The aim was to find which of 11 crystals that contain lithium had a Young's modulus of 208.81 GPa, within 8.00 GPa. The Young's modulus was calculated for one candidate at a time with PET-OMat-S in UPET. For reference, the candidates' volumes per atom from earlier calculations were as follows.

| candidate | structure | volume per atom (Å³) |
|---|---|---|
| Li2Co3Ni3C2 | P-4m2 | 10.33 |
| Li5Zr2 | R-3m | 19.33 |
| Na3LiBrCl3 | R3m | 29.10 |
| LiCrSeS | Cm | 17.18 |
| LiGaGe | half-Heusler | 18.08 |
| LiNdMgHg | F-43m | 24.26 |
| Li2IrOsO6 | R3 | 10.04 |
| LiCl | rock salt | 17.01 |
| Li2AlGaGe2 | Ima2 | 18.25 |
| NaLiCo2O4 | C2/m | 8.95 |
| Li3VS4 | P-43m | 26.50 |

Earlier results for crystals that contain lithium showed that those with a larger volume per atom mostly had a lower Young's modulus. This trend guided the choice of candidates.

First, Li5Zr2 was calculated. Its Young's modulus came out as 32.51 GPa. The result lay below the target. The next candidate, Li2IrOsO6, had a smaller volume per atom (10.04 Å³) and gave 197.31 GPa. A straight line through the two latest results set the target near a volume per atom of 9.39 Å³, so NaLiCo2O4, at 8.95 Å³, was calculated next. It gave 203.90 GPa. It matched 208.81 GPa within the tolerance, which identified it as the crystal looked for. The search took three runs.